At which pressure does the density of Sr2TiIrS6 (I4/m) reach 4.90 g/cm³, within 0.02 g/cm³? Calculations with PET-OMat-S in UPET answer this. Runs are possible only at 0, 1.5, 3 and 6 GPa.

A run at 0 GPa comes first. It gives 4.81 g/cm³. The value so far is too low. We know that pressure raises the density. This points to 1.5 GPa as the next setting. It gives 4.90 g/cm³. This is within the tolerance of the target, 4.90 g/cm³. The search ends here, after two runs.